We want to know at which pressure the lattice parameter c of Ti3SnS8 (P-4m2) reaches 11.8552 Å, within 0.0600 Å. We answer this with PBE calculations in VASP 6.6.1. Runs are available at 0, 5, 10 and 20 GPa and at no other settings.

The first run, at 0 GPa, gives 12.9432 Å.

The value obtained so far is too high. Since pressure usually shortens the lattice parameters, the next run uses 5 GPa, which gives 12.4909 Å.

From the last two results, a linear estimate places the target at roughly 12.0 GPa. The run at 10 GPa, the nearest available setting, yields 12.2065 Å.

Drawing a straight line through the last two points puts the target near 16.2 GPa. We run the closest available setting, 20 GPa, and obtain 11.8367 Å.

With this result inside the tolerance, we stop after four runs.